Search over strain along [010] under uniaxial stress for a target minimum direct gap of Si2GeSnO8 (Pmmm)

This section determines the strain along [010] under uniaxial stress for which Si2GeSnO8 (Pmmm) has a minimum direct gap of 2.17 eV, with a tolerance of 0.01 eV. The calculations were done with VASP at the AM05 level. Settings other than 0, +0.5, +1 and +1.5 % cannot be run.

At 0 %, the calculated value is 2.27 eV. The first run used a setting at one end of the range, and its result was too high. Only settings on one side of it remain, so +1 % is run next. It gives 2.20 eV. A linear estimate from the last two points puts the target near +1.43 %. The run at +1.5 %, the closest available setting, gives 2.17 eV. This is within the tolerance, and the search ends.